# Identifying one of the crystals of two elements with a specified band gap

This entry records a search among 10 crystals of two elements for one with a band gap of 2.6 eV, to within 0.3 eV. Candidates are calculated one after another using HSEsol in the unnamed plane-wave code. The geometries were not relaxed in these calculations but taken from an earlier relaxation with PBE. For all candidates, the mean atomic mass is available in advance. The values are as follows.

| candidate | mean atomic mass (u) |
|---|---|
| GaN (zinc blende) | 41.87 |
| GaN (rock salt) | 41.87 |
| FeO (rock salt) | 35.92 |
| TiO2 (fluorite) | 26.62 |
| VO2 (fluorite) | 27.65 |
| CO2 (C222_1) | 14.67 |
| LiCl (rock salt) | 21.20 |
| TaO2 (rutile) | 70.98 |
| SiGe (P6_3mc) | 50.36 |
| MoO2 (rutile) | 42.65 |

Earlier results for crystals of two elements show that those with a higher mean atomic mass mostly have a smaller band gap. This trend guides the choice of candidates here.

The first calculation, for LiCl, yielded 7.5 eV. The result exceeds the target. The next candidate is therefore MoO2, whose mean atomic mass is higher at 42.65 u. Its result was 0.0 eV. Drawing a straight line through the previous two results pointed to a mean atomic mass of about 35.21 u. Among those left, FeO (35.92 u) was closest. Its result was 0.0 eV. Too low. Following the rule of thumb, TiO2 was chosen next for its lower mean atomic mass of 26.62 u, and it gave 2.5 eV. The result matches the target of 2.6 eV, so this is the crystal that was looked for. The search took four runs.